At which pressure does the longitudinal speed of sound of Os (hcp) come to 6.04 km/s? The answer is found by calculations with PBEsol in Quantum ESPRESSO 7.5. A deviation of up to 0.01 km/s is accepted. Only the settings 0, 1.5, 3 and 6 GPa are available for runs.

The first run is at 0 GPa. It gives 5.98 km/s.
An extreme setting was used first. Its result is too low. This leaves the settings on one side only. The workflow selects 3 GPa from them and obtains 6.04 km/s.
This value lies within the tolerance. The search is complete after two runs.